The task is to find the biaxial strain in the (0001) plane at which the mean nearest-neighbour distance of ZnTe (P6_422) reaches 2.671 Å, within 0.001 Å. This is answered by calculations with PBEsol in VASP 6.6.1. Calculations can be carried out only at the following settings: 0, +0.75, +1.5 and +2.25 %.

The first run, at 0 %, gives 2.664 Å. The result so far is too low, and since stretching a crystal usually moves its atoms apart, the setting +0.75 % is the appropriate next step. It gives 2.671 Å. The target is thus met within the tolerance, and the search concludes after two runs.